# Search over share of Ta replaced by Nb for the mean nearest-neighbour distance of Ta2O5 (Cm)

Target for Ta2O5 (Cm): mean nearest-neighbour distance of 1.9179 Å, tolerance 0.0008 Å. The setting varied is share of Ta replaced by Nb. Calculations use PBEsol in the unnamed plane-wave code. The grid of settings is fixed at 0, 16.7, 50, 83.3 and 100 %, so every run has to use one of these.

At 16.7 % the result is 1.9321 Å. The value is above target. To find the direction, a second run at 50 % gives 1.9258 Å. Still short of the target. Further on, at 100 %: 1.9179 Å. That meets the target of 1.9179 Å within tolerance. Search closed after three runs.

For reference, the full sequence of runs is collected in the following table.

<table>
<tr><th>share replaced (%)</th><th>mean nearest-neighbour distance (Å)</th></tr>
<tr><td>16.7</td><td>1.9321</td></tr>
<tr><td>50</td><td>1.9258</td></tr>
<tr><td>100</td><td>1.9179</td></tr>
</table>